At which biaxial strain in the (110) plane does NbAs (I4_1md) reach a minimum optical phonon frequency of 141.96 cm⁻¹, within 0.50 cm⁻¹? Runs with r2SCAN in the unnamed plane-wave code answer this. Runs are possible only at -2, -1, 0, +1 and +2 %.

The first calculation, at 0 %, returns 148.10 cm⁻¹. Above target. One run does not show which way to go, so −2 % is tried next: 150.81 cm⁻¹. The result moved away from the target, so +1 %, on the other side, is next: 144.87 cm⁻¹. Straight-line estimate: +2.5 %. Next run at +2 %, the nearest available, returns 141.67 cm⁻¹. This result is close enough to 141.96 cm⁻¹, and the search ends.